Search for the biaxial strain in the (001) plane that brings the strain normal to the plane of YNiSb (half-Heusler) to 0.34 %, within 0.08 %, using LDA calculations in VASP. We are restricted to -1.6, -0.8, +0.8 and +1.6 %. Any other setting cannot be run.

The first calculation, at −1.6 %, comes out at 0.79 %. +0.8 % next, because the value is too high and a crystal that is stretched in a plane usually gets thinner across it. Result: −0.37 %. The last two runs, joined by a straight line, meet the target at roughly −0.67 %. Using −0.8 %, the nearest available, gives 0.38 %. Inside the tolerance, so search finished. Total: three runs.